Which pressure gives the wanted lattice parameter a for Li2Nb4O11 (C2/m)

The lattice parameter a of Li2Nb4O11 (C2/m) should come to 14.89 Å, within 0.05 Å. The question is which pressure achieves this. Runs with PBE+D3(BJ) in the unnamed code are used to find out. Only 0, 3, 6, 9 and 12 GPa can be used. Other settings are not available for runs.

A first calculation at 0 GPa gives 15.60 Å.

So far the result is too high. Since pressure usually shortens the lattice parameters, the search moves to 6 GPa. That run gives 14.92 Å. This lies within the tolerance. The search took two runs.